### Screening crystals of four elements by effective electron mass

This search looks for an effective electron mass of 0.48 mₑ, within 0.04 mₑ, among 12 crystals of four elements, calculating one candidate at a time with LAK in VASP.

For each candidate, the band gap from earlier calculations is as follows:

```
candidate   structure  band gap (eV)
Li8SiGeO8        Amm2          5.380
ScAl2In3N6       P31m          1.941
Bi4TeSO4         Cmmm          0.695
ThHfSi2O8       I-4m2          5.251
YSc2Ga2N5         R3m          1.448
BaZnAsF        P4/nmm          0.797
LaAl2BiO6      P4/mmm          3.556
LiTaCu2Se4      P-42m          1.760
CsRbPtI6        F-43m          0.723
Cu2WSnO6          R-3          0.725
SrTiGa2O6         R32          2.121
YAlIn2N4           Cm          1.290
```

In earlier results for crystals of four elements, those with a larger band gap mostly have a larger effective electron mass. The choice of candidate follows this trend.

1. The search starts with Li8SiGeO8, which gives 0.65 mₑ.
2. Above the target. Next is ThHfSi2O8, whose band gap is smaller at 5.251 eV, giving 1.94 mₑ.
3. For ThHfSi2O8, the result moved away from the target. The band gap is only a rough guide, and another candidate comes next. Since the result lies above the target, Bi4TeSO4 comes next, with a smaller band gap of 0.695 eV. Its value is 0.19 mₑ.
4. By a linear estimate from the last two results, the target lies near a band gap of 1.450 eV. The closest candidate left is YSc2Ga2N5 (1.448 eV), which yields 0.48 mₑ.

That matches the target of 0.48 mₑ, so this is the crystal sought. The search ends after four runs.